Candidates are drawn from 13 crystals that contain titanium, and for each in turn the volume per atom is calculated with LDA+U in SIESTA 5.4.2. The aim is a value of 13.01 Å³, within 0.10 Å³. For all candidates the mean atomic mass is available in advance:

| candidate | mean atomic mass (u) |
|---|---|
| Ti2SnPbO6 (P4/mmm) | 52 |
| Ca2TiSnO6 (Amm2) | 34 |
| Ba2ZrTiO6 (P4/mmm) | 51 |
| Ca2TiPbO6 (I4/m) | 43 |
| TiO2 (C2/m) | 27 |
| ZrTiSnPbO6 (R3m) | 56 |
| Zr2TiPb3O9 (Pm) | 66 |
| Sr2TiPbO6 (I4/m) | 53 |
| HfTi2Pb3O9 (P4mm) | 69 |
| TiO2 (fluorite) | 27 |
| Li8TiSnO8 (Amm2) | 19 |
| HfTiO4 (P2_1/m) | 48 |
| HfTiPb2O6 (I4/m) | 74 |

In earlier results for crystals that contain titanium, those with a higher mean atomic mass have mostly shown a larger volume per atom. The search makes use of this. The search begins with TiO2 (fluorite), which gives 9.16 Å³. The value lies below the target, so Sr2TiPbO6, whose mean atomic mass of 53 u is higher, is calculated next, giving 12.97 Å³. With the target of 13.01 Å³ met within the tolerance, the search ends here, after two runs, with this crystal.